The task is to pick, from 11 crystals of space group C222, a crystal whose minimum direct gap is 5.9 eV, within 0.1 eV. The minimum direct gap is computed with PBEsol in CP2K, one candidate after another. From earlier calculations, the mean nearest-neighbour distance of each candidate is already known:

```
candidate,mean nearest-neighbour distance (Å)
ZrHf3O8,2.05
Si2SnO6,1.66
TiSi2O6,1.64
HfTi2O6,1.82
Si2CO6,1.48
Hf3TiO8,2.00
Ti2GeO6,1.78
Zr2HfTiO8,2.00
Si2GeS6,2.16
Hf3SnO8,2.05
HfSi2O6,1.66
```

Earlier results show that, for crystals of space group C222, those with a larger mean nearest-neighbour distance mostly have a smaller minimum direct gap. The choice of candidates follows this. The first candidate, Hf3TiO8, gives 3.1 eV. That is too low, so the next candidate should have a smaller mean nearest-neighbour distance: Si2CO6, with 1.48 Å. It gives 5.9 eV. This crystal matches the target within tolerance, which ends the search.